We wish to identify which of 13 crystals of space group R3m comes within 0.1 eV of a minimum direct gap of 1.9 eV. Each candidate is calculated separately in VASP 6.6.1 with rev-vdW-DF2. We start from earlier calculations, which provide the mean nearest-neighbour distance of each candidate. The following table summarizes them.

| candidate | mean nearest-neighbour distance (Å) |
|---|---|
| BiSbTe2Se | 3.0389 |
| NaScH2F2 | 2.1046 |
| BiSbTeSe2 | 2.9290 |
| PbIBr | 3.1253 |
| LiPO3 | 1.5618 |
| Sb2TeSe2 | 2.9318 |
| WTeSe | 2.6165 |
| CdSnS2 | 2.5598 |
| MgSnTeS | 2.8288 |
| NaGaSeS | 2.6465 |
| Sc2TeSe2 | 2.7399 |
| MgSn3O4 | 2.1950 |
| AgBiPCl | 2.7432 |

To choose among the candidates, we can draw on earlier results for crystals of space group R3m. In these, crystals with a larger mean nearest-neighbour distance mostly have a smaller minimum direct gap. To begin with, we calculate MgSnTeS and find a minimum direct gap of 0.8 eV. The result lies below the target. We therefore turn to CdSnS2, which has a smaller mean nearest-neighbour distance of 2.5598 Å, and obtain 0.9 eV. This is too low, so we next choose a crystal with a smaller mean nearest-neighbour distance: NaScH2F2, whose mean nearest-neighbour distance is 2.1046 Å. It gives 3.3 eV. If we draw a straight line through the last two results, we expect the target near a mean nearest-neighbour distance of 2.3701 Å. The closest remaining crystal is MgSn3O4 (2.1950 Å), which yields 1.4 eV. At this point the search has no crystal to propose. With 1.9 eV as the goal, the results so far and the rule we followed indicate a mean nearest-neighbour distance between 2.1046 Å and 2.1950 Å for the wanted crystal. None of the remaining candidates has a value in that range. For reference, the closest result was that of MgSn3O4, at 1.4 eV.